# Screening of aluminium-doped crystals that contain copper for a given substitution energy

The goal is a crystal with a substitution energy of −0.716 eV, within 0.090 eV. The candidates are 10 aluminium-doped crystals that contain copper. We compute them one after another with r2SCAN in VASP. Previous calculations provide the distance to the site's neighbours for all candidates. The table below collects them.

| candidate | crystal structure | defect | mean distance to neighbours (Å) |
|---|---|---|---|
| NiCu2 | fluorite | Al-doped, cell of 24 atoms | 2.413 |
| Cu2HgSnS4 | I-42m | Al-doped, cell of 32 atoms | 2.271 |
| ZrCuSi2 | P4/nmm | Al-doped, cell of 32 atoms | 2.766 |
| MgCu4Sn | F-43m | Al-doped, cell of 24 atoms | 2.910 |
| InCuO2 | R-3m | Al-doped, cell of 28 atoms | 1.947 |
| GaCuSe2 | I-42d | Al-doped, cell of 32 atoms | 2.407 |
| MgCuSn | half-Heusler | Al-doped, cell of 24 atoms | 2.588 |
| Cu2ZnSnS4 | I-42m | Al-doped, cell of 32 atoms | 2.276 |
| Cu2ZnSnSe4 | I-42m | Al-doped, cell of 32 atoms | 2.425 |
| Cu | fcc | Al-doped, cell of 27 atoms | 2.548 |

In earlier results for aluminium-doped crystals that contain copper, a larger distance to the site's neighbours usually accompanies a higher substitution energy. Candidates are chosen with this in mind.

Our first candidate, Al-doped Cu, yields −0.614 eV. The value lies above the target, so we move to a smaller distance to the site's neighbours. Al-doped Cu2ZnSnSe4 has 2.425 Å and gives −0.107 eV. Al-doped Cu2ZnSnSe4 departs from the expected trend. Its result lies further from the target. Other factors besides the distance to the site's neighbours must matter. Since the value is above the target, we try Al-doped Cu2HgSnS4, with a smaller distance to the site's neighbours of 2.271 Å. This gives −1.806 eV. We draw a straight line through the last two results. It places the target near a distance to the site's neighbours of 2.370 Å. The nearest remaining candidate, Al-doped GaCuSe2 at 2.407 Å, gives −0.721 eV. It matches −0.716 eV within the tolerance. The search ends after four runs.